At what pressure does the lattice parameter c of ZrO2 (P4_2/nmc) reach 5.273 Å, to within 0.005 Å? We answer this with PBE calculations in VASP. Since calculations could be done at 0, 2.5, 5 and 7.5 GPa only, the question must be answered among these values.

At 7.5 GPa, the starting point, the result is 5.167 Å. Because pressure usually shortens the lattice parameters and the current value is too low, the search moves to 5 GPa. The result there is 5.200 Å.

A linear estimate based on the last two results gives about -0.5 GPa. The closest setting available is 0 GPa, and there the result is 5.276 Å. This lies within the tolerance, so 5.273 Å counts as reached after three runs in total.